**Locating the biaxial strain in the (100) plane at which HfIrRu2O8 (Pmmm) attains a target density of states near the Fermi level**

The question addressed is which biaxial strain in the (100) plane brings the density of states near the Fermi level of HfIrRu2O8 (Pmmm) to 0.655 states/eV per atom, within 0.008 states/eV per atom. Answers are obtained from PBE calculations carried out in VASP 6.6.1. Within this study, a crystal can be evaluated at 0, +1.5, +3 and +4.5 % only.

At +3 %, the initial calculation yields 0.635 states/eV per atom. This is below the target, and a single run does not show in which direction to move. A second run is therefore made at +1.5 %, giving 0.598 states/eV per atom. A linear estimate from the last two runs places the target near +3.8 %. The closest setting available is +4.5 %, which yields 0.676 states/eV per atom. The settings +3 % and +4.5 % are neighbours, and the target of 0.655 states/eV per atom lies between their results, but neither result is within the tolerance. The closer of the two is +3 %, with 0.635 states/eV per atom. A linear interpolation between them reaches the target at about +3.7 %.